This page records a search for the share of In replaced by Ga that brings the mean nearest-neighbour distance of In2CdO4 (spinel) to 2.082 Å (tolerance 0.006 Å), using PBE in Quantum ESPRESSO. Runs are possible at 0, 25, 50, 75 and 100 % and at no other settings.

Starting at 100 %, I get 2.057 Å. The next run uses 75 % and gives 2.070 Å. I chose it because the first run, made at the extreme setting, gave a result that was too low, so only settings on one side were left. A straight line through the last two runs reaches the target at about 52 %. The nearest setting available is 50 %, which gives 2.084 Å. This meets the target of 2.082 Å within the tolerance, and I stopped after three runs.